**Setting the uniaxial stress of GeBi2Sb2Te7 (P-3m1) by strain along [11-20] under uniaxial stress**

This section determines the strain along [11-20] under uniaxial stress at which GeBi2Sb2Te7 (P-3m1) has a uniaxial stress of -1.0 GPa, within 0.2 GPa, using LDA in CP2K 2026.2. For this search, the permitted settings are -3, -1.5, +1.5 and +3 % and no others.

A first run at +1.5 % results in 0.9 GPa. Because more stretching needs more tensile stress, a value that is too high calls for a move toward -1.5 %. The run there gives -1.0 GPa. That is close enough to -1.0 GPa, so the search stops after two runs.